Here the aim is to adjust the share of Ge replaced by Sn until the lattice parameter a of Ge (diamond) comes within 0.05 Å of 6.37 Å. Each run is a calculation with PBE in CP2K. The calculations can be carried out only at the following settings: 0, 25, 62.5, 75 and 100 %.

The first run, at 100 %, gives 6.69 Å.
Since the first run sat at the edge of the available settings and its value was too high, the remaining settings all lie on one side. Of these, 75 % is tried next and gives 6.47 Å.
If we draw a straight line through the last two runs, it meets the target at roughly 64 %. We therefore take the nearest available setting, 62.5 %, and obtain 6.35 Å.
The result meets the target of 6.37 Å within the tolerance, and no further runs are needed.